Searching crystals that contain indium for a given elastic constant C12

Which of these 9 crystals that contain indium has an elastic constant C12 of 25.6 GPa, within 3.0 GPa? Each candidate is calculated in turn, with PBEsol+D3 in SIESTA 5.4.2. From earlier calculations, the formation energy is known for every candidate. It is listed below.

```
candidate  structure  formation energy (eV/atom)
GaIn3Te4        P3m1                      -0.292
In2TeSe          R3m                      -0.393
In2HgS4          I-4                      -0.639
LiInO2          R-3m                      -1.922
GaIn3Se4        P3m1                      -0.521
LiInS2          R-3m                      -1.130
MgGaInO4         R3m                      -2.164
In2SeS        P6_3mc                      -0.593
MgGaInSe4        R3m                      -0.688
```

The choice rests on earlier results for crystals that contain indium. In these, the elastic constant C12 mostly falls as the formation energy rises. The search begins with LiInS2, whose elastic constant C12 is 35.0 GPa. Since the result is too high, the next candidate has a higher formation energy. This is MgGaInSe4, with -0.688 eV/atom. Its result: 40.6 GPa. The result for MgGaInSe4 moved away from the target. This goes against the rule of thumb. So the formation energy is not all that counts. The search goes on. Since the result is too high, the next candidate has a higher formation energy. This is In2TeSe, with -0.393 eV/atom. Its result: 21.8 GPa. From the last two results, a straight line gives a formation energy of about -0.453 eV/atom. The candidate GaIn3Se4, at -0.521 eV/atom, is nearest. It gives 26.9 GPa. This is the crystal that was sought.